It was to be determined which of 11 crystals that contain tin has a maximum zone-centre phonon frequency without LO shift of 1050.36 cm⁻¹ within 20.00 cm⁻¹. Candidates were calculated one after the other using UPET at the PET-OMat-S level.

The volume per atom of each candidate is known from earlier calculations and is listed below.

```
candidate           volume per atom (Å³)
GeSnPb3 (R3m)                     38.078
Nb3Ru3Si2GeSn (Pm)                17.389
BaNi2GeSn (I4mm)                  22.152
Zn6SnSe7 (I4/mmm)                 20.674
EuSnN2 (P3m1)                     18.474
Al2NiAgSn2 (P-6m2)                19.810
GeSnC3 (R3m)                      12.773
HgSn2Se3 (P-3m1)                  26.764
SnPbSe2 (R-3m)                    28.897
CuSn4 (I4/mmm)                    24.472
NiAuSn2 (P3m1)                    20.244
```

Earlier results for crystals that contain tin show that those with a larger volume per atom mostly have a lower maximum zone-centre phonon frequency without LO shift. This is used to guide the choice of candidates.

The calculations began with Zn6SnSe7, whose maximum zone-centre phonon frequency without LO shift came out as 172.96 cm⁻¹. The value falls short of the target. Accordingly, GeSnC3, whose volume per atom is smaller at 12.773 Å³, was calculated next and yielded 1039.80 cm⁻¹. This crystal meets the tolerance and is recorded as the result of the search, which required two runs.